Among 11 crystals that contain scandium, we seek one with a transverse speed of sound of 3.018 km/s within 0.080 km/s. The calculations use PET-OMAD-S as implemented in UPET, one candidate at a time. For each candidate, the mean nearest-neighbour distance is known from previous calculations. These values are shown below.

```
candidate,mean nearest-neighbour distance (Å)
Y9Sc2InN12 (C2/m),2.36
ScAlO3 (R3c),1.91
Y2ScAlN4 (P2/m),2.24
ScHfNi4Si4 (Cmmm),2.37
ScIn3N4 (Pm-3m),2.31
Sc3RhRu2 (P-3m1),2.74
YScN2 (P2/m),2.31
YSc3InN5 (R3m),2.27
Sc3Rh2Ru (P-3m1),2.74
ScCuAs2 (P4/nmm),2.60
YSc2InN4 (R3m),2.29
```

Earlier results for crystals that contain scandium show that a larger mean nearest-neighbour distance mostly goes with a lower transverse speed of sound. This trend guides the choice of candidates. The search begins with ScIn3N4. Its transverse speed of sound is 3.784 km/s. The value lies above the target, so we move to a larger mean nearest-neighbour distance. ScCuAs2 has 2.60 Å and gives 2.872 km/s. The result is too low. We therefore pick a crystal with a smaller mean nearest-neighbour distance: ScHfNi4Si4, at 2.37 Å. It gives 3.004 km/s. With this result inside the tolerance, the search identifies this crystal and stops.